Problem: find the strain along [100] under uniaxial stress for which the calculated band gap of BaCaTi2O6 (Imm2) lies within 0.005 eV of 2.379 eV. Method: AM05, in VASP. The atomic positions and cell shapes come from an earlier relaxation with PBE. Only the following settings are available for runs: -3, -2, -1 and 0 %.

At -2 %, the starting point, the result is 2.345 eV. This is too low, and one run cannot tell us which way to go. A second run at -3 % gives 2.317 eV. The linear estimate from the last two runs is about -0.8 %. The nearest setting we can use is -1 %, and it yields 2.379 eV. The value falls within the tolerance, so no further runs are needed. In all, the search took three runs.